### Finding a target elastic constant C13 within crystals of space group P-6m2

Among 10 crystals of space group P-6m2, we look for an elastic constant C13 of 28.69 GPa, allowing a tolerance of 4.00 GPa. The elastic constant C13 is computed with SevenNet-0+D3(BJ) in SevenNet, one candidate at a time. For each candidate, the formation energy from earlier calculations is given in the table below.

```
candidate   formation energy (eV/atom)
GaInS2                          -0.641
CsCdCO3F                        -1.752
MoTeSe                          -0.517
AlGaIn2Se6                      -0.513
WMoTe2Se2                       -0.426
Y4P2O3                          -2.459
AlGaIn2S6                       -0.746
Y2GaInO6                        -2.739
WMoSe2S2                        -0.838
AlGaIn2O6                       -2.107
```

In crystals of space group P-6m2, as earlier results show, those with a higher formation energy mostly have a lower elastic constant C13. The search is directed accordingly.

We start with AlGaIn2O6, which gives 133.82 GPa.

Since the result is too high, the next candidate should have a higher formation energy. We choose WMoTe2Se2, with -0.426 eV/atom, and obtain 29.13 GPa.

The search thus ends with this crystal, which meets the target within the tolerance.